This section searches 12 films that contain lithium for one with an electron affinity of 2.77 eV, to within 0.10 eV. Candidates are calculated one at a time with PBEsol in the unnamed plane-wave code.

The band gap of each candidate, known from earlier calculations, is listed in the table below.

```
candidate         crystal structure                     film  band gap (eV)
Li3Al2GaO6(010)                C2/m                   12.8 Å            3.5
LiTa2AgTe6(010)                C2/m                    3.7 Å            0.5
Na2Li3Br5(001)                    –  14 Å, Na at the surface            4.7
LiAgCl2(10-10)                 R-3m                    8.6 Å            1.9
Li2ScInO4(100)                I-4m2                    6.4 Å            2.6
Li2MgZrO4(100)                I-4m2                   10.5 Å            3.1
Li2NbBiO6(11-20)                R-3                    5.2 Å            1.2
NaLiCl2(11-20)                 R-3m                    5.6 Å            4.4
LiNbO3(0001)                    R-3                   14.2 Å            4.0
NaLi9O5(311)                      –  14 Å, Na at the surface            1.6
Li3Ag2Br5(001)                    –  14 Å, Ag at the surface            1.0
LiCuS(101)                 P4_2/mmc                    9.5 Å            0.8
```

Earlier results suggest a useful rule for films that contain lithium: where the band gap is larger, the electron affinity is mostly smaller. The search followed this rule in choosing candidates.

The first calculation is made for Li2MgZrO4(100) and gives 2.21 eV.

The value falls short of the target, and the search therefore moves to a smaller band gap. For LiAgCl2(10-10), with a band gap of 1.9 eV, the result is 3.96 eV.

The last two results define a straight line that reaches the target at a band gap of about 2.7 eV. Of the candidates not yet calculated, Li2ScInO4(100) (2.6 eV) is closest, and its result is 2.72 eV.

With this result the search is complete: this crystal is the one that was looked for, and it took three runs to find it.